**Share of Zn replaced by Cd as a route to a target volume per atom in ZnCo2Si (P4/mmm)**

Calculations with PBEsol in SIESTA 5.4.2 serve to find the share of Zn replaced by Cd that brings the volume per atom of ZnCo2Si (P4/mmm) to 11.30 Å³, to within 0.08 Å³. Calculations are available only at 0, 33.3, 66.7 and 100 %, so the answer must be chosen from these settings.

The first run, at 0 %, gives 10.79 Å³. A value below the target at the extreme first setting leaves only the settings on one side. Of these, 33.3 % comes next and yields 11.34 Å³. The target of 11.30 Å³ is thereby reached within the tolerance, after two runs in total. An interpolation between runs gives about 30.9 % as the setting for exactly 11.30 Å³.